**Finding the share of Al replaced by Ga that gives Al2Ru (Fddd) a chosen lattice parameter b**

The question is which share of Al replaced by Ga brings the lattice parameter b of Al2Ru (Fddd) to 8.114 Å, within 0.010 Å. Calculations with HSE06 in VASP answer it. The set of possible settings is limited to 0, 25, 50, 75 and 100 %.

Run one is at 100 %. It gives 8.173 Å.

The first setting lay at the edge of the range. The resulting value was too high. The search could only continue in one direction. It continued with 75 %. The value there is 8.113 Å.

The result lies within the tolerance. No further runs are needed.

Between the runs, the value 8.114 Å would fall at roughly 75.4 %.